Among 11 crystals that contain sulfur, one with an effective electron mass of 0.436 mₑ, within 0.010 mₑ, was searched for by calculating candidates one by one with r2SCAN+rVV10 in VASP 6.6.1. Each structure had been relaxed with rev-vdW-DF2 before the present calculations. For each candidate, the table below lists the band gap from earlier calculations.

```
candidate    structure  band gap (eV)
HfPtS4            P2/m           0.88
CrPS4             C2/m           1.13
GeS               Cmcm           0.53
GePbS2          Pmc2_1           1.35
Ge4SnTe4S          R3m           0.67
Pb4TeSe2S           Pm           0.34
Sn3Se5S           P3m1           0.77
HfSnS4           P-3m1           1.27
CdSnS2           P-6m2           0.51
Ge2Sb2Se2S3       P3m1           0.34
In2SeS           P-6m2           0.88
```

For crystals that contain sulfur, earlier results indicate that the effective electron mass is mostly larger where the band gap is larger. This served as a guide in the search.

The first candidate, Ge2Sb2Se2S3, gives an effective electron mass of 0.193 mₑ.

Being too low, the value calls for a larger band gap. For Sn3Se5S, with 0.77 eV, the result is 0.307 mₑ.

Following the linear estimate of about 1.26 eV for the band gap, the next candidate was HfSnS4 (1.27 eV), which yields 0.457 mₑ.

Assuming a linear relation between the last two points, the target corresponds to a band gap of roughly 1.20 eV. Among the candidates left, CrPS4 is closest at 1.13 eV, and it yields 0.893 mₑ.

Contrary to expectation, CrPS4 brought the result further away. Other factors besides the band gap play a role, and the search goes on. Next, HfPtS4 was chosen for its smaller band gap of 0.88 eV, since the previous value was too high. It yields 0.440 mₑ.

Since its value matches the target of 0.436 mₑ within the tolerance, this crystal is the one that was looked for.